Among 10 crystals that contain iridium, we searched for one with a degree of spin polarisation near the Fermi level of 52 %, within 2 %, calculating the degree of spin polarisation near the Fermi level with r2SCAN in VASP 6.6.1 for one candidate at a time. The calculations were carried out on structures relaxed with PBEsol. For all candidates, the mean atomic mass was available beforehand and is listed below.

| candidate | structure | mean atomic mass (u) |
|---|---|---|
| Ni2Cu2Ir | I4/mmm | 87.34 |
| GdScIr4 | F-43m | 161.85 |
| Al2CoIr | P4/mmm | 76.28 |
| Ag3Ir | Pmm2 | 128.96 |
| AlCoNiIr | Pmmm | 84.21 |
| Fe2CoIr | Cmmm | 90.71 |
| CoIr2 | CdI2 type | 147.79 |
| Co2NiIr | P-6m2 | 92.19 |
| ZrVIrSi2 | I-4m2 | 78.11 |
| Fe2Ir7 | P-31m | 161.91 |

Candidates were chosen according to earlier findings for crystals that contain iridium, in which a higher mean atomic mass mostly accompanied a lower degree of spin polarisation near the Fermi level. We began with ZrVIrSi2, which gave 69 %. The value lay above the target, and the search moved to a higher mean atomic mass. The candidate Fe2CoIr, with a mean atomic mass of 90.71 u, gave 37 %. A linear estimate from the last two results indicated a mean atomic mass of about 84.80 u. The nearest remaining candidate, AlCoNiIr (84.21 u), yielded 44 %. The search terminated after three runs without identifying the wanted crystal. Its mean atomic mass was constrained by the results and the guiding rule to lie between 78.11 u and 84.21 u, yet the untried candidates all lay outside this range. The result closest to it was 44 %, obtained for AlCoNiIr.